Target for this search: a density of 2.489 g/cm³ for LiCl (rock salt), within 0.100 g/cm³, set by choosing the share of Cl replaced by I. The runs are done with PBEsol in GPAW. For now, the runs are limited to the settings 0, 12.5, 50, 87.5 and 100 %.

Starting at 0 %, the calculation gives 2.157 g/cm³. Too low at the extreme setting means the remaining settings are all on one side. The next run uses 50 % and returns 3.377 g/cm³. Following a linear estimate from the last two results, the target lies near 14 %, so the next run is at 12.5 %. It gives 2.534 g/cm³. Being within the tolerance, this result concludes the search.